The task is to find, among 9 point defects in crystals that contain zinc, one whose gap between filled and empty levels is 1.760 eV to within 0.090 eV. Each candidate is calculated in turn with r2SCAN0 in the unnamed code. For each candidate, the change in volume per atom is available from earlier calculations, as listed here.

```
candidate   crystal structure                      defect  change in volume (%)
InGaZnO4                  R3m  Li-doped, cell of 49 atoms                  0.06
Cu2ZnSnS4                 I-4  Ru-doped, cell of 40 atoms                 −0.11
ZnTe                   P6_422  Hg-doped, cell of 24 atoms                  1.60
ZnGa2O4                spinel  Cd-doped, cell of 56 atoms                  1.31
ZnCu2SiTe4              I-42m  Hg-doped, cell of 32 atoms                  1.22
ZnCdSi2As4                I-4  Hg-doped, cell of 64 atoms                  0.63
ZnSnO3                    R-3  Se-doped, cell of 40 atoms                  2.22
ZnGeAs2                 I-42d  Nb-doped, cell of 40 atoms                  0.82
ZnS                    P6_3mc  Hg-doped, cell of 32 atoms                  1.70
```

For point defects in crystals that contain zinc, earlier results suggest that the gap between filled and empty levels tends to be larger when the change in volume per atom is larger. We let this guide the search.

1. Starting with Hg-doped ZnS, we find a gap between filled and empty levels of 4.048 eV.
2. Since the value is too high, we look for a smaller change in volume per atom. Hg-doped ZnCdSi2As4, at 0.63 %, gives 2.636 eV.
3. From a straight line through the last two results we estimate a change in volume per atom of −0.03 %. The nearest candidate left is Ru-doped Cu2ZnSnS4, with −0.11 %, giving 1.836 eV.

Since this crystal meets the target, the search is finished after three runs.